**Selecting from crystals of three elements by effective hole mass**

Our task is to find, among 14 crystals of three elements, a crystal with an effective hole mass of 1.372 mₑ, within 0.060 mₑ. Each candidate is calculated in turn with r2SCAN, using the unnamed plane-wave code. Earlier calculations provide the minimum direct gap for each of the candidates, and we collect these values in the table that follows.

```
candidate  structure  minimum direct gap (eV)
YNbO4          P-4m2                    2.510
Y3Sc4N7         C2/m                    1.021
Sr4Hf3O10     I4/mmm                    4.458
LaAlO3          R-3c                    4.440
Y2CdS4        spinel                    1.576
MgZn3Se4          Cm                    2.104
VGaO4           Cmmm                    0.702
Ga2GeTe        I-42d                    0.690
Ga3AlN4         P3m1                    2.801
Al5InP6         C222                    1.979
MgWO4       I4_1/amd                    4.961
YSc2N3          Immm                    0.931
Cu5BrCl4      I4/mmm                    1.714
ScBiO3        I4/mcm                    1.651
```

Within crystals of three elements, earlier results show that a larger effective hole mass is mostly found together with a larger minimum direct gap, and we let this guide the choice.

For the first candidate, Al5InP6, the effective hole mass comes to 0.428 mₑ.

As the last result is too low, we pick LaAlO3, whose minimum direct gap of 4.440 eV is larger, and find 1.636 mₑ.

As the last result is too high, we pick YNbO4, whose minimum direct gap of 2.510 eV is smaller, and find 1.411 mₑ.

The result lies close enough to the target of 1.372 mₑ, and this crystal is therefore the one sought.